**Selecting among crystals that contain phosphorus a crystal with a prescribed maximum zone-centre phonon frequency without LO shift**

Among 10 crystals that contain phosphorus, one is sought whose maximum zone-centre phonon frequency without LO shift equals 370 cm⁻¹ within 10 cm⁻¹. The candidates are calculated one after the other with LDA in the unnamed plane-wave code. For each candidate, the already known mean atomic mass is listed below.

```
candidate	structure	mean atomic mass (u)
Al2SbP3	P3m1	44.8
Al3AsP2	P3m1	36.3
Al2AsP	P3m1	40.0
B4PN3	Pmm2	14.5
AlIn3P4	P-43m	61.9
Ga2BP3	Cc	40.5
In3AsP2	P3m1	80.2
AlGa2P3	Cc	43.2
EuRu4P12	Im-3	54.6
Al2AsP	P-4m2	40.0
```

Among crystals that contain phosphorus, the maximum zone-centre phonon frequency without LO shift has in earlier results mostly fallen as the mean atomic mass rises, and the search is guided accordingly.

The first candidate is Al2SbP3, whose maximum zone-centre phonon frequency without LO shift comes out as 457 cm⁻¹. To lower the result, the search moves to a higher mean atomic mass: AlIn3P4, with 61.9 u, gives 401 cm⁻¹. The value is too high. Taking In3AsP2 next, whose mean atomic mass is 80.2 u and thus higher, gives 328 cm⁻¹. Since the required mean atomic mass should lie between 61.9 u and 80.2 u, as the results and the guiding rule indicate, and since no untried candidate has a mean atomic mass in that interval, the search closes without a result. The closest value found was AlIn3P4's, 401 cm⁻¹.